### Finding the share of S replaced by As that gives LiTiS2 (P-3m1) a chosen lattice parameter c

The question is which share of S replaced by As brings the lattice parameter c of LiTiS2 (P-3m1) to 6.178 Å, within 0.006 Å. Runs with PBEsol in GPAW are used to find it. The calculations are available only at the following settings: 0, 5.56, 12.5 and 25 %.

At 12.5 %, the result is 6.217 Å. The result lies above the target. To find the direction, a second run follows at 25 %, giving 6.346 Å.

A linear estimate from the last two results points to about 8.7 %. The run at 5.56 %, the closest available setting, gives 6.196 Å. The result moved toward the target without reaching it. A run further along, at 0 %, gives 6.181 Å. This value is within the tolerance. The search ends after four runs.